Search over share of Sr replaced by Ca for SrSe (rock salt), target lattice parameter a 6.114 Å within 0.020 Å, using PET-OMAD-S in UPET. Settings other than 0, 25, 75 and 100 % cannot be run.

At 0 % the result is 6.197 Å. Value too high at the extreme setting of the first run. That leaves settings on one side only. Next: 75 %, giving 5.961 Å.

The last two points, joined by a straight line, give about 26 %. Closest available is 25 %, giving 6.125 Å. That meets the target of 6.114 Å within tolerance after three runs. Search complete.